Question: which of these 12 sheets that contain titanium reaches an electron affinity of 5.749 eV, within 0.040 eV? We answer it with PBE in Quantum ESPRESSO 7.5, one candidate per run. Here is the mean nearest-neighbour distance for each candidate, taken from earlier calculations.

```
candidate   mean nearest-neighbour distance (Å)
Zr2TiSe3S3                                2.525
TiWMoS6                                   2.407
TiSn2S6                                   2.516
ZrTiSn2S8                                 2.512
Ti2Se3S                                   2.501
Zr2TiSe6                                  2.618
TiMoTe2Se2                                2.599
TiSeS                                     2.468
Hf3TiSe8                                  2.638
HfTiS4                                    2.467
TiS2                                      2.429
TiSnS4                                    2.485
```

For sheets that contain titanium, earlier results show that a larger mean nearest-neighbour distance mostly goes with a smaller electron affinity. We use this to pick the next candidate. The first candidate is TiMoTe2Se2. The calculation gives 4.970 eV. This is too low. So we pick a crystal with a smaller mean nearest-neighbour distance: HfTiS4, with 2.467 Å. It gives 5.639 eV. A straight line through the last two results puts the target at a mean nearest-neighbour distance of about 2.445 Å. Of the crystals left, TiS2 comes nearest, with 2.429 Å. It gives 5.722 eV. This matches the target of 5.749 eV. The search ends here.